At which biaxial strain in the (11-20) plane does the density of FeNi3 (R-3m) come to 8.913 g/cm³, within 0.008 g/cm³? Calculations with EAM, performed in LAMMPS, are used to answer this. Only the following settings can be evaluated: -0.5, 0, +0.5 and +1 %.

A first calculation at 0 % yields 8.970 g/cm³. The value so far is too high. Since stretching a crystal usually lowers its density, the next run uses +1 %, which gives 8.861 g/cm³.

A linear estimate from the last two runs places the target near +0.52 %. The run is therefore made at +0.5 %, the closest available setting, and gives 8.916 g/cm³. This satisfies the tolerance, and the search is concluded.